Finding a crystal with a chosen band gap among crystals of four elements

Among 9 crystals of four elements, one with a band gap of 2.9 eV (tolerance 0.3 eV) is sought. Each candidate is calculated separately, HSE06@PBE in GPAW. Geometry relaxation was done separately, with r2SCAN.

Known mean atomic mass of each candidate:

| candidate | mean atomic mass (u) |
|---|---|
| AlIn2SbP2 (Imm2) | 73.39 |
| Cs3P2BrCl8 (C2/m) | 58.87 |
| RbKCa2F6 (Fm-3m) | 31.87 |
| BaSr2Zr3O9 (P4/mmm) | 48.68 |
| BaSrZr2O6 (Imm2) | 50.34 |
| Na3LiNb4O12 (C2) | 31.98 |
| CsKH2F4 (I422) | 31.25 |
| AlBPN (P3m1) | 20.69 |
| CsGeIBr2 (Amm2) | 98.45 |

Earlier results for crystals of four elements show that those with a higher mean atomic mass mostly have a smaller band gap. This guides the choice of the next candidate. Starting with BaSrZr2O6: 5.4 eV. Too high, so a crystal with a higher mean atomic mass is next: AlIn2SbP2 (mean atomic mass 73.39 u). It gives 1.3 eV. From the last two results on a straight line, the target lies at about 64.39 u in mean atomic mass. The run on Cs3P2BrCl8 (58.87 u) gives 2.9 eV. This crystal matches the target within the tolerance, which ends the search after three runs.